Which of 8 crystals that contain hafnium has a Young's modulus of 211 GPa, within 8 GPa? To find out, we calculate the Young's modulus of one candidate after another with PET-OMat-S in UPET. The following table lists the mean nearest-neighbour distance of each candidate, taken from earlier calculations.

| candidate | structure | mean nearest-neighbour distance (Å) |
|---|---|---|
| Hf6TaB7 | C2/m | 2.3745 |
| Hf4CN2 | Cccm | 2.2378 |
| ZrHf2MoO8 | Amm2 | 2.0923 |
| HfTiNbN3 | Imm2 | 2.1751 |
| Hf3Mn | P4/mmm | 2.8307 |
| ScZrHf2 | Pmm2 | 3.1507 |
| HfCoPtSi2 | Cmme | 2.4121 |
| CeHfN2 | P4/mmm | 2.3957 |

The choice of candidates is guided by earlier results for crystals that contain hafnium, in which a larger mean nearest-neighbour distance mostly came with a lower Young's modulus.

We start with HfTiNbN3, which gives 324 GPa. To bring the value down, we go to a larger mean nearest-neighbour distance. The candidate Hf3Mn, at 2.8307 Å, gives 107 GPa. A straight line through the last two results places the target at a mean nearest-neighbour distance of about 2.5165 Å. The closest remaining candidate is HfCoPtSi2 (2.4121 Å), which gives 208 GPa. Since this is within the tolerance of the target, no further crystals need to be examined.